Setting the pressure to match a wanted mean nearest-neighbour distance for TlCu2Te2 (I4/mmm)

This search looks for the pressure that brings the mean nearest-neighbour distance of TlCu2Te2 (I4/mmm) to 2.8156 Å within 0.0020 Å, using GPAW with PBE. Calculations are possible at 0, 1, 2 and 3 GPa, and at no other settings.

Running at 0 GPa first, we obtain 2.8317 Å. The result so far is too high. Since pressure usually brings the atoms closer together, the next run moves to 2 GPa, which gives 2.8002 Å.

A linear estimate from the last two runs suggests 1.0 GPa. The nearest setting on offer is 1 GPa, and it gives 2.8148 Å. This is within the tolerance of the target, so the search stops here.

All runs are summarised in the following table, kept in the order in which they ran.

| pressure (GPa) | mean nearest-neighbour distance (Å) |
|---|---|
| 0 | 2.8317 |
| 2 | 2.8002 |
| 1 | 2.8148 |